Which of the 14 crystals that contain sodium has a maximum zone-centre phonon frequency without LO shift of 249.3 cm⁻¹? A result within 30.0 cm⁻¹ is accepted, and the maximum zone-centre phonon frequency without LO shift is obtained for each candidate separately from MACE-MPA-0 calculations in MACE.

The table below lists the volume per atom of the candidates, taken from earlier calculations.

| candidate | volume per atom (Å³) |
|---|---|
| NaMnF3 (cubic perovskite) | 14.93 |
| NaLaTi2O6 (Amm2) | 11.99 |
| Na3InSe2 (Pmmm) | 33.35 |
| Na12CuAgHg2O8 (Amm2) | 18.79 |
| Na2TeO (P31m) | 23.41 |
| NaSb (P4/mmm) | 26.49 |
| NaBiS2 (R-3m) | 24.49 |
| Na2Li2SO (R-3m) | 16.92 |
| Na2Hg (I4/mcm) | 30.77 |
| Na4SrCO (P-6m2) | 21.99 |
| Na3As (P6_3/mmc) | 25.36 |
| Na2NbOsO6 (R-3) | 11.96 |
| NaCdSi (P4/nmm) | 24.20 |
| Na2TaNbO6 (Pmm2) | 12.90 |

Earlier results for crystals that contain sodium show that those with a larger volume per atom mostly have a lower maximum zone-centre phonon frequency without LO shift. This is used to guide the choice of the next candidate.

A first calculation is made for Na4SrCO, giving 390.8 cm⁻¹.

This is too high, so a crystal with a larger volume per atom is taken next: Na3As, whose volume per atom is 25.36 Å³. It gives 206.2 cm⁻¹.

If the last two results are joined by a straight line, the target corresponds to a volume per atom of roughly 24.57 Å³. Among those not yet calculated, NaBiS2 (24.49 Å³) is nearest, and the result is 245.6 cm⁻¹.

This result is within the tolerance of the target, so the search among the crystals is complete.